**Tuning the volume per atom of Mg2C3 (Pnnm) by biaxial strain in the (001) plane**

The question was at which biaxial strain in the (001) plane the volume per atom of Mg2C3 (Pnnm) reaches 12.611 Å³, within 0.030 Å³. We answered it with r2SCAN calculations in VASP. Runs were only possible at -2, -1, 0, +1 and +2 %.

Starting at +2 %, we obtained 12.793 Å³.

Because stretching a crystal usually gives it more volume and the last result was too high, the next setting followed directly: +1 %. Its run gave 12.629 Å³.

This was close enough to 12.611 Å³, which ended the search after two runs.